## Search over pressure for a set effective electron mass in CaCl2 (rutile)

The target is an effective electron mass of 0.84 mₑ for CaCl2 (rutile), with a tolerance of 0.01 mₑ. The setting varied is pressure. Each run is a WC calculation in GPAW 26.7.0. The crystal structures had been relaxed with r2SCAN before these calculations. Calculations can be run at 0, 1.5, 3 and 6 GPa and at no other settings.

The first run, at 0 GPa, gives 0.92 mₑ. The search began at the end of the range. That first value was too high. So the remaining settings all lie on one side. Next comes 3 GPa, which gives 0.84 mₑ. The result meets the target within the tolerance. No further runs are needed.